Among 11 crystals that contain oxygen, one was sought with a Young's modulus of 72.2 GPa, within 8.0 GPa. The r2SCAN+rVV10 calculations, run in the unnamed plane-wave code, took one candidate at a time.

The volume per atom of the candidates had been calculated before, and the values appear in the table below.

```json
[
  {"candidate": "MgZnGe2O6", "structure": "R3", "volume per atom (Å³)": 9.7},
  {"candidate": "ZrTiPb2O6", "structure": "P4/mmm", "volume per atom (Å³)": 13.2},
  {"candidate": "LaLuZr2O7", "structure": "Imma", "volume per atom (Å³)": 13.5},
  {"candidate": "In2O3", "structure": "R-3", "volume per atom (Å³)": 13.3},
  {"candidate": "Y2Si2O7", "structure": "C2/m", "volume per atom (Å³)": 12.9},
  {"candidate": "Ba2NbAlO6", "structure": "Fm-3m", "volume per atom (Å³)": 12.6},
  {"candidate": "Lu2Hf2O7", "structure": "Fd-3m", "volume per atom (Å³)": 12.5},
  {"candidate": "BaHgO2", "structure": "R-3m", "volume per atom (Å³)": 23.4},
  {"candidate": "Ca4SnPbO8", "structure": "P2/m", "volume per atom (Å³)": 13.3},
  {"candidate": "WPbO4", "structure": "I4_1/a", "volume per atom (Å³)": 14.8},
  {"candidate": "Sc2O3", "structure": "R-3c", "volume per atom (Å³)": 11.6}
]
```

Previous calculations on crystals that contain oxygen had shown a tendency for the Young's modulus to be lower when the volume per atom was larger. That tendency guided which candidate came next.

The first candidate was MgZnGe2O6, with a Young's modulus of 236.8 GPa. Since the value was above the target, WPbO4 was tried next, with a larger volume per atom of 14.8 Å³. The result was 74.8 GPa. This was the crystal in question, since its value lay within the tolerance of the target.